The question here is at which share of Si replaced by Ga the lattice parameter a of NbWSi4 (C2/m) reaches 8.65 Å, within 0.01 Å. I answered it with r2SCAN calculations in VASP 6.6.1. We were limited to runs at 0, 4.17, 8.33 and 12.5 %.

The first calculation is at 12.5 %. The result is 8.71 Å.

A value above the target at the end of the range leaves only one direction open. The run with 4.17 % comes next and gives 8.65 Å.

The result matches 8.65 Å within the tolerance. So the search stops after two runs.